The aim is to find the biaxial strain in the (010) plane at which ZrTi3O8 (Cmmm) has a band gap of 1.954 eV, to within 0.005 eV. Calculations were carried out with PBE in VASP. Results can be obtained at -2.4, -1.6, -0.8 and 0 %, but not at intermediate or further settings.

Starting at 0 %, the calculation returns 1.915 eV. The value from the first run, taken at an end of the range, was too low. Since the search cannot go further in that direction, it proceeds to -0.8 %, where the value is 1.953 eV. This value meets the target within the tolerance, and the search is therefore complete.